Target: an effective hole mass of 1.914 mₑ, within 0.060 mₑ. Candidates: 10 crystals of four elements. Each is calculated in turn with r2SCAN in GPAW. The calculations use structures relaxed beforehand with PBE. The table below gives the minimum direct gap of every candidate. These values come from earlier calculations.

\begin{tabular}{lrr}
\hline
candidate & structure & minimum direct gap (eV) \\
\hline
Al10SbAsP8 & Pm & 0.726 \\
TiSnPb2O6 & Fm-3m & 2.995 \\
Mg2GeSnO6 & R3 & 3.759 \\
Mg2ZnCdS4 & P4mm & 1.841 \\
GaInBi2O6 & P-6m2 & 2.244 \\
CsTlIBr & P4/mmm & 3.133 \\
Mg2ZnCdSe4 & P4mm & 1.001 \\
Cs2NaBiF6 & Fm-3m & 5.647 \\
ZrHfPb2O6 & P4mm & 3.045 \\
Mg2ZnCdO4 & P4mm & 2.325 \\
\hline
\end{tabular}

In earlier data on crystals of four elements, candidates whose minimum direct gap is larger mostly also have an effective hole mass that is larger. The next pick relies on this.

Starting with Mg2ZnCdS4 gives an effective hole mass of 0.459 mₑ. Too low, so the search moves to a larger minimum direct gap. CsTlIBr has 3.133 eV and gives 0.613 mₑ. That is too low. So the next candidate has a larger minimum direct gap: Mg2GeSnO6, with 3.759 eV. It gives 1.928 mₑ. That matches 1.914 mₑ. Search done after three runs.